**Among crystals that contain tin, a crystal with the wanted density of states near the Fermi level**

We search 9 crystals that contain tin for a density of states near the Fermi level of 0.70 states/eV per atom, within 0.02 states/eV per atom, and calculate the density of states near the Fermi level for one candidate at a time with revTPSS in VASP 6.6.1. Before these calculations, we relax the crystal structures with rev-vdW-DF2.

The table below lists the known mean atomic mass of each candidate.

| candidate | mean atomic mass (u) |
|---|---|
| WSnTe4 (P-6m2) | 135.5 |
| HfCu2SnO4 (Cm) | 61.0 |
| Si3GeSn2C4 (R3m) | 44.2 |
| TaSnTe4 (P-6m2) | 135.0 |
| MoSnSe4 (P2/m) | 88.4 |
| TiMoSnTe6 (Cm) | 114.2 |
| Cd4SnTe4S (R3m) | 111.1 |
| ReSnTe4 (P-6m2) | 135.9 |
| ReSnSe4 (P2/m) | 103.5 |

For crystals that contain tin, earlier results link a higher mean atomic mass to a higher density of states near the Fermi level in most cases, and this guides the choice.

We begin the search with HfCu2SnO4. Its density of states near the Fermi level comes out as 0.22 states/eV per atom. The value falls short of the target. We therefore try WSnTe4, which has a higher mean atomic mass of 135.5 u, and obtain 0.38 states/eV per atom. To raise the result, we look for a crystal with a higher mean atomic mass. ReSnTe4, at 135.9 u, gives 0.70 states/eV per atom. The result falls within the tolerance, so this is the crystal the search is after.